## Adjustment of strain along [001] under uniaxial stress to reach a chosen density for Nb2O5 (Pmmn)

This section determines the strain along [001] under uniaxial stress at which the density of Nb2O5 (Pmmn) reaches 4.34 g/cm³, within 0.01 g/cm³. The answer is obtained from CHGNet 0.3.0 calculations in the chgnet package. The available runs are restricted to the settings -2, -1, 0, +1 and +2 %.

At -2 %, the first run yields 4.38 g/cm³. The last value was too high. Because stretching a crystal usually lowers its density, the search continued at -1 %, where the value is 4.34 g/cm³. The value is within the tolerance of the target, so the search stops here, after two runs in total.